### Finding the pressure that gives Sr2ZrTiO6 (I4/m) a chosen lattice parameter c

We want to find the pressure at which Sr2ZrTiO6 (I4/m) has a lattice parameter c of 8.1626 Å, with a tolerance of 0.0030 Å. To do this, we run CHGNet 0.3.0 calculations in the chgnet package at several settings. The available settings are 0, 1.5, 3 and 6 GPa. Any answer therefore has to be one of these values.

The first run, at 1.5 GPa, gives 8.1726 Å. The result so far is too high. Since pressure usually shortens the lattice parameters, the next setting should lie on the side that corrects this, so we ran 6 GPa, which gave 8.1242 Å.

Drawing a straight line through the last two results, we expect the target near 2.4 GPa. We take the closest setting we can, 3 GPa, and get 8.1555 Å. No available setting gives a result within the tolerance. The neighbouring settings 1.5 GPa and 3 GPa bracket the target of 8.1626 Å, yet both miss it. Of the two, 3 GPa comes closest, at 8.1555 Å. Interpolating linearly between them, we would expect the target near 2.4 GPa.